We are looking among 14 crystals of three elements for one with a mean nearest-neighbour distance of 2.80 Å, give or take 0.03 Å. Each candidate is calculated separately with MACE-MPA-0 in MACE 0.3.16.

Listed below is the known mean atomic mass for each of the candidates.

| candidate | structure | mean atomic mass (u) |
|---|---|---|
| Sr3CaO4 | Pm-3m | 46 |
| W2MoO9 | Cmmm | 51 |
| Nb4VN5 | P-6m2 | 49 |
| K3NbO8 | I-42m | 28 |
| MnNiSb | I-4m2 | 78 |
| FeAuPt2 | P4/mmm | 161 |
| CsFe2As2 | I4/mmm | 79 |
| LiBiO3 | R-3 | 53 |
| LiAgS2 | Pnnm | 45 |
| CdSO4 | Pmn2_1 | 35 |
| IrMoSi | half-Heusler | 105 |
| ScAlO3 | cubic perovskite | 24 |
| TiVGe4 | F222 | 65 |
| WGeO5 | I4mm | 48 |

Earlier results for crystals of three elements show that those with a higher mean atomic mass mostly have a larger mean nearest-neighbour distance. We use this to choose the next candidate. The first calculation, for Sr3CaO4, gives a mean nearest-neighbour distance of 2.56 Å. Since that is too low, we choose TiVGe4, with a higher mean atomic mass of 65 u, and obtain 2.62 Å. Too low, which points to a higher mean atomic mass. CsFe2As2, at 79 u, gives 2.60 Å. The result for CsFe2As2 moved away from the target, against the rule of thumb, so mean atomic mass is not all that counts. We continue. Since that is too low, we choose IrMoSi, with a higher mean atomic mass of 105 u, and obtain 2.54 Å. IrMoSi broke the pattern and moved away from the target. Mean atomic mass is only a guide, and we continue the search. Since that is too low, we choose FeAuPt2, with a higher mean atomic mass of 161 u, and obtain 2.79 Å. This is the crystal we were after, found after five runs.